Setting the lattice parameter a of Al2Fe3Mo3C2 (P-4m2) by means of pressure

The target is a lattice parameter a of 3.933 Å for Al2Fe3Mo3C2 (P-4m2), with a tolerance of 0.002 Å. The setting varied is the pressure. Each run uses MACE-MPA-0 in MACE. Calculations are available only at 0, 2, 4 and 8 GPa.

A first calculation at 0 GPa yields 3.956 Å. A result that is too high calls for a change of setting. The change is chosen because pressure usually shortens the lattice parameters. 2 GPa is taken next. It yields 3.945 Å. The last two runs define a straight line. It meets the target at about 4.2 GPa. The next run is at 4 GPa, the nearest available setting, and gives 3.934 Å. This is within the tolerance. The search ends here.